At which biaxial strain in the (001) plane does the minimum direct gap of LaCuSeO (P4/nmm) reach 1.757 eV, within 0.005 eV? This question is answered by calculations with revPBE in PySCF. Before the present calculations, all structures were relaxed with PBEsol. Runs are available at 0, +1, +2 and +3 % and at no other settings.

A first calculation is made at +2 %. The result is 1.698 eV. This lies below the target. A second run at +1 % is needed to establish the direction, and it gives 1.730 eV.

A linear estimate from the last two runs places the target near +0.2 %. We therefore run at 0 %, the closest setting available, and obtain 1.755 eV. With this value the target of 1.757 eV is met within the tolerance, and the search is finished.

All of the runs discussed so far are collected in the following table, in the order of execution.

\begin{tabular}{lr}
\hline
strain (\%) & minimum direct gap (eV) \\
\hline
2 & 1.698 \\
1 & 1.730 \\
0 & 1.755 \\
\hline
\end{tabular}